For Ru (hcp), the aim is a Debye temperature of 579 K within 1 K, reached by varying the pressure. The runs use PBEsol in Quantum ESPRESSO 7.5. Calculations are available only at the settings 0, 1.5, 3 and 4.5 GPa.

The opening run is made at 0 GPa and gives 575 K. The value from the first run, made at the end of the available range, is too low. The search accordingly moves to the settings that remain on one side, beginning with 3 GPa, which gives 583 K. A straight line through the last two runs reaches the target at about 1.5 GPa. The nearest available setting is 1.5 GPa, which gives 579 K. The target of 579 K is thereby met within the tolerance, and the search ends after three runs.